# Finding the biaxial strain in the (10-10) plane that gives Mg2Pt3O8 (R-3m) a chosen mean nearest-neighbour distance

The aim is to find the biaxial strain in the (10-10) plane at which the mean nearest-neighbour distance of Mg2Pt3O8 (R-3m) reaches 2.0367 Å, within 0.0004 Å. Calculations with PBEsol in VASP answer this. Each calculation must use one of the settings 0, +1, +2 and +3 %. Settings outside this list are not available.

The search begins at 0 %, which gives 2.0335 Å. The last result was too low. The correction follows from the fact that stretching a crystal usually moves its atoms apart. The next run was made at +2 %. This gave 2.0392 Å.

A linear estimate from the last two results points to about +1.1 %. The run at +1 %, the closest available setting, gives 2.0365 Å. This value is within the tolerance. The search ends after three runs.